Which of 9 nitrogen-doped crystals has a gap between filled and empty levels of 0.55 eV? A deviation of up to 0.03 eV is accepted. The gap between filled and empty levels is computed with PBE in the unnamed code, for one crystal after another. Earlier calculations provide the starting data. The table lists the change in volume per atom for each candidate.

```
candidate	crystal structure	defect	change in volume (%)
Sc2O3	R-3c	N-doped, cell of 40 atoms	0.575
Mg4Zn3O7	C2/m	N-doped, cell of 42 atoms	0.206
ZrTi2Pb3O9	P4mm	N-doped, cell of 30 atoms	-0.228
LaHf2AgO6	Pmn2_1	N-doped, cell of 40 atoms	0.417
LuGaIn2O6	R3	N-doped, cell of 40 atoms	0.454
MgO	I4/mmm	N-doped, +0.8% biaxial strain in the (001) plane, cell of 54 atoms	0.307
Mg2CdO3	P-3m1	N-doped, cell of 24 atoms	0.713
SnSO	P2_13	N-doped, cell of 48 atoms	0.104
LaYGeO5	Pc	N-doped, cell of 32 atoms	1.237
```

The choice of candidates is guided by earlier results for nitrogen-doped crystals. In these, the gap between filled and empty levels is mostly larger when the change in volume per atom is larger. The search starts with N-doped LuGaIn2O6. The result is 0.75 eV. This result is too high. The next candidate therefore has a smaller change in volume per atom. It is N-doped Mg4Zn3O7, with a change in volume per atom of 0.206 %. Its result is 0.07 eV. A straight line through the last two results puts the target at a change in volume per atom of about 0.381 %. Among the remaining candidates, N-doped LaHf2AgO6 comes nearest, at 0.417 %. It gives 0.44 eV. The interval for the wanted change in volume per atom is now bounded by 0.417 % and 0.454 %. This interval follows from the results so far and the search rule. No untried candidate lies inside it, so the search ends here. In total, three runs were made. The nearest value came from N-doped LaHf2AgO6, at 0.44 eV.